This section determines the pressure that gives KLiI2O8 (R-3m) an effective electron mass of 0.55 mₑ, within 0.01 mₑ, from GLLB-SC calculations in GPAW 26.7.0. Before computing these values, we optimize the structures with PBEsol. The available settings are limited to 0, 2.5, 5 and 7.5 GPa.

Our starting point is 2.5 GPa, with a result of 0.62 mₑ.

The value exceeds the target. To find the direction, we run a second calculation at 5 GPa, which gives 0.55 mₑ. This lies within the tolerance of the target, and the search ends here.